Goal: a minimum direct gap of 0.727 eV, with a tolerance of 0.100 eV. Candidates: 15 crystals of three elements. Method: RPBE in Quantum ESPRESSO 7.5, one crystal per run. Before these calculations, all structures had been relaxed with PBE. Known in advance, the mean atomic mass of each candidate is listed below:

```
candidate,structure,mean atomic mass (u)
BaCd2As2,P-3m1,102.4
AlGa2Sb3,P3m1,88.6
ZnCd2Te3,Cm,112.2
YTaO4,P2_1/c,55.6
Al3InAs4,P-43m,61.9
YInN2,P4/nmm,57.9
HfSiO4,R-3m,45.1
TaAsO4,Cmmm,53.3
Al4B3P7,Cm,25.5
TiSi3O8,C2/m,21.7
Li5NbO5,C2/m,18.9
Ag2PtF6,P-3m1,58.3
AlGa2As3,P3m1,65.2
YAlO3,R32,32.8
LaTaO4,Cmc2_1,64.0
```

For crystals of three elements, a higher mean atomic mass has mostly come with a smaller minimum direct gap in earlier results, and the choice uses this.

1. Al3InAs4 comes first, with a minimum direct gap of 1.208 eV.
2. Too high. A crystal with a higher mean atomic mass comes next: AlGa2As3, at 65.2 u. It gives 0.669 eV.

That matches 0.727 eV within the tolerance, so this is the crystal.